A search among films that contain tellurium for a given electron affinity: progress report

This search covers 11 films that contain tellurium. The aim is an electron affinity of 3.60 eV, with a tolerance of 0.05 eV, and the electron affinity is computed with WC in GPAW 26.7.0 for one candidate at a time. The crystal structures were relaxed beforehand with PBE, a different method from the one used for these values.

The table below lists the band gap of each candidate, taken from earlier calculations.

```
candidate          crystal structure    film  band gap (eV)
BiSbTe2Se(010)                    Cm   8.5 Å           0.90
TeO2(010)                 P2_12_12_1  10.2 Å           2.86
MgZn2CdTe4(010)                   Cm   9.0 Å           1.77
InTe(100)                     I4/mcm  12.9 Å           0.32
GaAuTeS(11-20)                   R3m   8.5 Å           1.11
Tl6TeO6(0001)                    R-3  11.2 Å           1.70
CdTe(10-10)                   P3_221  13.3 Å           1.01
Ge2Sb2Te5(010)                    Cm   6.1 Å           0.75
Pb2TeS(11-20)                   R-3m   8.9 Å           1.17
ZnTe(110)                zinc blende   6.5 Å           1.74
GeSn2Te2Se(11-20)               P3m1   4.3 Å           1.00
```

For films that contain tellurium, previous results suggest that the band gap and the electron affinity tend to move in opposite directions: a larger band gap mostly means a smaller electron affinity. The search makes use of this.

We started with ZnTe(110), which gives 3.54 eV. Too low. We therefore moved to a smaller band gap and took Tl6TeO6(0001), with 1.70 eV. It yields 2.59 eV. The result for Tl6TeO6(0001) moved away from the target, against the rule of thumb, so the band gap is not all that counts. Since the value is too low, we picked InTe(100), which has a smaller band gap of 0.32 eV. The result is 4.65 eV. A linear estimate from the two most recent results gives a band gap of about 1.02 eV. The nearest remaining crystal is CdTe(10-10), with 1.01 eV, and it gives 3.61 eV. With this value inside the tolerance, the search is complete and this crystal is the answer.